In this exercise, the electron affinity of 12 films that contain oxygen is calculated one candidate at a time, using r2SCAN+rVV10 in VASP, until one comes within 0.20 eV of 3.83 eV. Each crystal structure was first relaxed with PBE, and the calculations were then performed on the relaxed structures. The table below lists the band gap of every candidate, taken from earlier calculations.

| candidate | crystal structure | film | band gap (eV) |
|---|---|---|---|
| Ti2SO3(100) | – | 9 Å, S at the surface | 0.351 |
| Sr2ZrHfO6(001) | P2_1/c | 8.8 Å | 4.026 |
| SnO2(001) | rutile | 4.9 Å | 0.793 |
| NbVO4(100) | Imm2 | 8.0 Å | 0.271 |
| MgTi2O5(001) | Cmcm | 15.2 Å | 2.611 |
| SiSnSeO3(100) | – | 9 Å, Se at the surface | 0.552 |
| Sr2MgB2O6(100) | C2/m | 12.0 Å | 3.899 |
| ZrO2(100) | P4_2/nmc | 9.1 Å | 3.344 |
| TiSiO4(100) | Cmmm | 12.6 Å | 1.764 |
| HfSnO4(110) | C2/m | 11.3 Å | 2.840 |
| TiO2(001) | I4_1/amd | 12.1 Å | 1.710 |
| Hf2SeO3(100) | – | 10 Å, Se at the surface | 0.586 |

For films that contain oxygen, previous calculations suggest that as the band gap rises, the electron affinity tends to fall. We choose the next candidate on that basis.

We start with NbVO4(100). Its electron affinity is calculated to be 4.47 eV.

The result is above the target, so we move to a crystal with a larger band gap. We choose SnO2(001) (0.793 eV), which gives 5.75 eV.

The result for SnO2(001) moved away from the target, against the rule of thumb, so the band gap is not all that matters. The search continues. Since the value is too high, we try MgTi2O5(001), whose band gap is larger at 2.611 eV. The result is 3.82 eV.

As this falls within the tolerance, the search ends with this crystal, after three runs in total.